# Finding the strain along [110] under uniaxial stress that gives Sn (I4_1/amd) a target mean nearest-neighbour distance

The question is which strain along [110] under uniaxial stress gives Sn (I4_1/amd) a mean nearest-neighbour distance of 3.055 Å, within 0.001 Å. Runs at several settings with PBE in VASP answer it. For reference, the available settings are -2.4, -1.6, -0.8 and 0 %, and no others.

Starting at −0.8 %, the calculation gives 3.067 Å.

The value so far is too high. Since stretching a crystal usually moves its atoms apart, the next run moves to −1.6 %, which gives 3.061 Å.

A linear estimate based on the two most recent runs points to about −2.40 %. Running at the nearest setting, −2.4 %, gives 3.055 Å.

The value is now close enough to 3.055 Å, and the search ends after three runs.

The following table gathers these runs in the sequence in which they were performed.

| strain (%) | mean nearest-neighbour distance (Å) |
|---|---|
| −0.8 | 3.067 |
| −1.6 | 3.061 |
| −2.4 | 3.055 |